## Screening crystals of space group Pm for one particular minimum direct gap

Here are 9 crystals of space group Pm. We want one whose minimum direct gap comes to 1.4 eV, within 0.1 eV. Candidates are calculated one after another with PBE+D3(BJ) in VASP 6.6.1. The following table shows the mean nearest-neighbour distance of each candidate. These values come from earlier calculations.

```
candidate    mean nearest-neighbour distance (Å)
ZrPtSe2S2                                   2.49
Cd3HgS4                                     2.54
Bi3SbTe3Se3                                 2.94
VInP2Br2                                    2.50
W4SeS7                                      2.42
Cd3HgTe4                                    2.82
Sb2As2Te5Se                                 2.85
WMoS4                                       2.40
Cd3HgSe4                                    2.65
```

For crystals of space group Pm, the mean nearest-neighbour distance and the minimum direct gap tend to move in opposite directions. Earlier results show that a larger mean nearest-neighbour distance mostly means a smaller minimum direct gap. The search follows that hint.

The first candidate is Cd3HgSe4. Its minimum direct gap comes out at 0.2 eV. The result is too low. The next pick is W4SeS7, with a smaller mean nearest-neighbour distance of 2.42 Å. It returns 1.4 eV. That result is close enough to the target of 1.4 eV. The search ends with this crystal.